# Finding the biaxial strain in the (001) plane that gives CuAuPd4Sn2 (Pmmm) the wanted volume per atom

Question: which biaxial strain in the (001) plane brings the volume per atom of CuAuPd4Sn2 (Pmmm) to 15.23 Å³, within 0.02 Å³? We use LDA calculations in SIESTA to find out. Only the settings -4.5, -3, -1.5 and 0 % can be used for the runs.

Run 1 is at 0 %. We get 15.54 Å³. With −3 % we get 15.22 Å³. We chose this setting because the last value was too high and stretching a crystal usually gives it more volume. That meets the target of 15.23 Å³. No more runs are needed.